Screening mean nearest-neighbour distances of crystals that contain aluminium

Search among 10 crystals that contain aluminium for one with a mean nearest-neighbour distance of 2.4743 Å, with a tolerance of 0.0500 Å. The mean nearest-neighbour distance of each candidate is calculated in turn, with PET-MAD-S 1.6 in UPET 0.3.1.

Below, each candidate with its mean atomic mass, which is known beforehand.

| candidate | structure | mean atomic mass (u) |
|---|---|---|
| AlBN2 | P-4m2 | 16.45 |
| AlIn2N3 | P-3m1 | 49.77 |
| Ta2AlCu | Pmmm | 113.11 |
| ScAlAg2 | Heusler | 71.92 |
| AlCd | R-3m | 69.70 |
| AlHO2 | Pmn2_1 | 15.00 |
| Al2BiP | R-3m | 73.48 |
| AlIn2Sb2N | C2/m | 85.69 |
| Al2SbP | Pm | 51.67 |
| Al2CuAgTe4 | P1 | 91.97 |

For crystals that contain aluminium, past results show a higher mean atomic mass usually together with a larger mean nearest-neighbour distance. Candidates are picked accordingly.

A first calculation on AlBN2 returns 1.6925 Å.

Below target, so the next pick is AlCd, whose mean atomic mass, 69.70 u, is higher. Result: 2.9678 Å.

The linear estimate from the last two results is a mean atomic mass of about 49.09 u. Of the crystals left, AlIn2N3, at 49.77 u, is nearest, and it gives 2.2000 Å.

The two most recent results, joined by a straight line, point to a mean atomic mass of roughly 56.89 u. Al2SbP, with 51.67 u, is the nearest remaining candidate, and its calculation gave 2.4572 Å.

That matches the target within tolerance, and the search ends with this crystal.